The question here is at which biaxial strain in the (0001) plane the volume per atom of Li2MgMnPd4 (R-3m) reaches 13.677 Å³, within 0.030 Å³, and we answer it with PBEsol calculations in VASP 6.6.1. The calculations can only be carried out at -3.6, -2.4, -1.2 and 0 %, so the answer has to come from among these settings.

The search begins at −3.6 %, where the value is 13.270 Å³.

Our current value is too low. Physics points the way here: stretching a crystal usually gives it more volume. Following that, we moved to −1.2 % and obtained 13.657 Å³. With that, the result sits within the tolerance of the target, and the search closes after two runs.